Question: at which biaxial strain in the (11-20) plane does the volume per atom of Mg3Sb2 (P-3m1) reach 25.68 Å³, within 0.03 Å³? Calculations with PBEsol in VASP answer it. Only the settings -1, -0.5, 0, +0.5 and +1 % are available for runs.

First run: 0 %, giving 25.81 Å³. -1 % is chosen next, because the value is too high and stretching a crystal usually gives it more volume. It gives 25.53 Å³. The last two runs give a linear estimate of about -0.46 %. At -0.5 %, the nearest available setting, the result is 25.67 Å³. This matches the target of 25.68 Å³ within the tolerance, so the search ends after three runs.

The table lists every run, in order of execution.

```
strain (%)  volume per atom (Å³)
0                          25.81
-1                         25.53
-0.5                       25.67
```